# Finding the biaxial strain in the (11-20) plane that gives ZnHgTeSe (P3m1) a target maximum zone-centre phonon frequency without LO shift

Here the goal is a maximum zone-centre phonon frequency without LO shift of 282.7 cm⁻¹ for ZnHgTeSe (P3m1), to within 0.6 cm⁻¹, by adjusting the biaxial strain in the (11-20) plane. I did the calculations with Stillinger-Weber in LAMMPS. My runs are limited to -1.5, 0, +1.5 and +3 %, with nothing in between.

First I tried 0 %. That gives 291.0 cm⁻¹. This is above the target, but one run isn't enough to know where to go, so the second run was at +3 %, giving 283.0 cm⁻¹. That is within the tolerance, so I stopped there.